A formation energy of -0.52 eV/atom, to within 0.04 eV/atom, is the aim of a search among 8 crystals of space group P6_3/mmc that contain iodine. Candidates are calculated one at a time with PBE in GPAW. Earlier calculations give the following values of the volume per atom for the candidates.

```
candidate	volume per atom (Å³)
MnHI	25.888
CsMnI3	42.285
NiHI	18.177
TiHI	24.874
CsCuI3	38.946
VHI	23.751
CrHI	23.474
KMnI3	39.706
```

The choice is guided by earlier results for crystals of space group P6_3/mmc that contain iodine, in which those with a larger volume per atom mostly have a lower formation energy.

The first candidate is NiHI, for which a formation energy of 0.07 eV/atom is obtained.

This is too high, so a crystal with a larger volume per atom is taken next: CsCuI3, with 38.946 Å³. It gives -0.77 eV/atom.

This is too low, so a crystal with a smaller volume per atom is taken next: MnHI, with 25.888 Å³. It gives 0.02 eV/atom.

The search ends without a match. The volume per atom of the wanted crystal is placed between 25.888 Å³ and 38.946 Å³ by the results so far and by the rule that guided the search. None of the candidates not yet tried lies in that range. Closest was CsCuI3, at -0.77 eV/atom.